Our goal is an effective electron mass of 0.21 mₑ, within 0.02 mₑ, among 10 crystals of space group Cm. We run LDA in VASP on one candidate at a time.

Here are the minimum direct gaps of the candidates, all from earlier calculations.

```
candidate     minimum direct gap (eV)
ScGa2PO7                          4.1
Zn4TeSe3                          0.8
Mg3Pb5Te6Se2                      0.7
AlGa2In2As5                       0.3
Y2HfSiO7                          4.7
Al3Ga4As7                         1.1
GaInS3                            1.2
Al2GaInSe6                        1.3
Li2MgSiSe3S                       2.5
ScAlN2                            2.3
```

We can use a trend from earlier results here. For crystals of space group Cm, those with a larger minimum direct gap mostly also have a larger effective electron mass. For Al3Ga4As7, the first crystal we try, the result is 0.07 mₑ. The value is below the target, so we go to a larger minimum direct gap. ScAlN2, with 2.3 eV, gives 0.54 mₑ. A straight line through the last two results puts the target at a minimum direct gap of about 1.5 eV. Among the remaining candidates, Al2GaInSe6 comes nearest (1.3 eV), and it gives 0.21 mₑ. This is the crystal we were looking for, so the search stops here.